This section looks for the biaxial strain in the (010) plane at which BaTiO3 (Amm2) has an electronic permittivity of 6.06. A deviation of 0.01 is allowed. The calculations use PBEsol in VASP. Results can be computed for -1.5, -0.75, 0, +0.75 and +1.5 %, but not for any other setting.

A first run is made at 0 %. It gives 6.13.
The result is above the target. With only one run, the direction is not yet known. A second run at −1.5 % gives 6.26.
Following a straight line through the last two points, the target lies near +0.81 %. The next run is therefore at +0.75 %. It gives 6.06.
The result matches 6.06 within the tolerance. So the search stops after three runs.